### Tuning the mean nearest-neighbour distance of Al2GaInO6 (R3) through the strain along [11-20] under uniaxial stress

I looked for the strain along [11-20] under uniaxial stress at which Al2GaInO6 (R3) has a mean nearest-neighbour distance of 1.9153 Å, within 0.0006 Å. The runs used SevenNet-0+D3(BJ) in SevenNet 0.13.0. The calculations can only be done at -3, -1.5, 0, +1.5 and +3 %, so those are the values to pick from.

The starting point was 0 %, which gave 1.9136 Å.

The value is too low. From physics, stretching a crystal usually moves its atoms apart. So the next run uses +1.5 %. The result is 1.9151 Å. This lies within the tolerance of the target. The search took two runs.